The aim is to find the biaxial strain in the (100) plane at which Zr2Se3S (Cm) has a density of 5.20 g/cm³, to within 0.01 g/cm³. Runs are made with PBE+D3(BJ) in GPAW 26.7.0. Possible runs are restricted to the settings -0.5, 0, +0.5 and +1 %.

At 0 % the result is 5.29 g/cm³. The value so far is too high. Since stretching a crystal usually lowers its density, the next setting should lie on the side that corrects this, so the next run uses +1 %. It gives 5.20 g/cm³. The result falls within the tolerance. No further runs are needed.